### A search among crystals of space group P-4m2 for a prescribed mean nearest-neighbour distance

Which of 14 crystals of space group P-4m2 has a mean nearest-neighbour distance of 2.52 Å, to within 0.02 Å? To answer this, candidates are calculated one after another with AM05 in VASP. The mean atomic mass of each candidate is already known and is listed below.

```
candidate   mean atomic mass (u)
Ga3CuP2S2                  49.85
Ga2SbAs                    84.03
RbYCdN2                    62.96
Ga3CuP2Se2                 61.58
NbInO4                     45.29
Zr3HfO8                    48.35
YNbO4                      40.97
In3BP2N2                   55.65
SiGe3                      61.49
SiGe2Pb                    95.14
NbAlO4                     30.65
HfV3O8                     38.28
MoSiC2                     37.01
GaBP2                      35.62
```

In earlier results for crystals of space group P-4m2, the crystals with a higher mean atomic mass mostly also have a larger mean nearest-neighbour distance. The search makes use of this.

Starting with Zr3HfO8, one obtains a mean nearest-neighbour distance of 2.07 Å. As the result falls short of the target, the next candidate should have a higher mean atomic mass. Ga2SbAs, at 84.03 u, is chosen and yields 2.53 Å. This result matches the target within the tolerance, so the crystal is the one being looked for. The search required two runs.